This section follows a search through 11 point defects in crystals that contain mercury for a change in volume per atom of 2.5 %, with a tolerance of 0.2 %, where each candidate was calculated in turn with HSE06 in VASP 6.6.1. Earlier calculations give the distance to the site's neighbours of every candidate, and these values are collected in the following table.

| candidate | crystal structure | defect | mean distance to neighbours (Å) |
|---|---|---|---|
| MgHgTe2 | I-42d | 25% Ag | 2.771 |
| Cu2HgSiTe4 | I-42m | Au-doped, cell of 40 atoms | 2.734 |
| Ag2HgSiTe2Se2 | C2 | Cu-doped, cell of 32 atoms | 2.592 |
| InHgPSe | R3m | 25% Ga | 2.447 |
| CuAgHgGeTe4 | I-4 | Ga-doped, cell of 40 atoms | 2.700 |
| ZnHgSeS | Cm | 25% Au, −3% biaxial strain in the (10-10) plane | 2.526 |
| CuAgHgSnTe4 | I-4 | Mg-doped, cell of 40 atoms | 2.781 |
| Cu2HgSnTe4 | I-42m | 10% Pb | 3.086 |
| HgS | zinc blende | 6.25% Pb | 2.809 |
| HgP2 | P6_3/mmc | 12.5% Ag | 3.418 |
| CuAgHgSnS4 | I-4 | Zn-doped, cell of 64 atoms | 2.366 |

Earlier results for point defects in crystals that contain mercury show that those with a larger distance to the site's neighbours mostly have a larger change in volume per atom, and this guided the choice of candidates.

Ga-doped CuAgHgGeTe4 is taken first, and its change in volume per atom comes to 0.4 %. To raise the value, the search moves to a larger distance to the site's neighbours and takes HgS with 6.25% Pb (2.809 Å), which gives 2.4 %. That matches 2.5 % within the tolerance, so this crystal is the one being looked for.